The question is at which biaxial strain in the (0001) plane the volume per atom of GaIn3Se2S2 (P3m1) reaches 26.57 Å³, within 0.09 Å³. I answered it with MACE-MPA-0+D3(BJ) calculations in MACE 0.3.16. For this one, runs can be done at -1.5, 0, +1.5 and +3 % and nowhere in between.

I started at 0 %, which gives 27.20 Å³. At this point the result is too high. The physics helps here: stretching a crystal usually gives it more volume. So -1.5 % is the sensible next step, and it returns 26.56 Å³. That is within the tolerance, so the search stops here. For exactly 26.57 Å³, interpolation between the runs gives about -1.48 %.